The search described here concerns the biaxial strain in the (11-20) plane at which the mean nearest-neighbour distance of Zr2SN2 (P-3m1) attains 2.2623 Å, allowing a deviation of 0.0010 Å. It relies on calculations with PBEsol, run in VASP 6.6.1. Results can be obtained at -2.4, -1.2, 0, +1.2 and +2.4 %, and at no other settings.

The starting point is +1.2 %, which gives 2.2593 Å.

It is known that stretching a crystal usually moves its atoms apart. As the value at this stage is too low, the search proceeds to +2.4 %, which gives 2.2617 Å.

This value lies within the tolerance, and the search concludes.